The aim is to find, among 15 crystals that contain hafnium, a crystal whose density is 8.123 g/cm³ within 0.200 g/cm³. We use PBEsol in SIESTA and calculate one candidate at a time. For guidance, the table below gives the known mean atomic mass of each candidate.

```
candidate       structure  mean atomic mass (u)
HfAlPd       half-Heusler                103.96
HfAlAu       half-Heusler                134.15
HfGaP2F             P-6m2                 65.83
ZrHf4O10             C2/m                 64.34
Hf2Ti3N5             R-3m                 57.06
Cs2HfF6             P-3m1                 62.03
Hf2BC                R-3m                 94.95
HfNb2Pb3O9           Cmmm                 75.33
Zr3HfO8             I-42m                 48.35
Hf4Si3Ge             P2/m                108.86
HfTi2NiSi4             Pm                 55.66
HfGe2N4             I-42d                 54.25
ZrHf2TiO8            Pmm2                 52.01
Zr2HfTiN2            Amm2                 72.80
Ca3Hf3Pb2C2         P-4m2                109.41
```

Among crystals that contain hafnium, a higher mean atomic mass has in earlier results mostly gone with a higher density, and we use this to pick the next candidate.

The search begins with Hf2BC. Its calculated density is 12.147 g/cm³. This is too high, so we go to a crystal with a lower mean atomic mass: Zr3HfO8, whose mean atomic mass is 48.35 u. It gives 7.237 g/cm³. A straight line through the last two points reaches the target at a mean atomic mass near 56.76 u. The best match left is Hf2Ti3N5, with a mean atomic mass of 57.06 u, which gives 9.236 g/cm³. A linear estimate from the last two results places the target near a mean atomic mass of 52.21 u. The closest remaining candidate is ZrHf2TiO8, with 52.01 u. It gives 8.097 g/cm³. This crystal meets the target of 8.123 g/cm³, so the search stops after four runs.